The aim is to determine the strain along [100] under uniaxial stress at which the volume per atom of Zn2Hg2TeSe3 (Pm) reaches 26.577 Å³ to within 0.020 Å³. The question is addressed through calculations with PBEsol in the unnamed plane-wave code. Runs were possible at -2.4, -1.2, 0, +1.2 and +2.4 % only, and the discussion below is confined to these settings.

As a starting point, the calculation at 0 % gives 26.809 Å³.

At −2.4 %, the calculation gives 26.588 Å³. This setting was selected because the preceding value was too high and because stretching a crystal usually gives it more volume. The result agrees with the target of 26.577 Å³ to within the tolerance, so no further runs are required.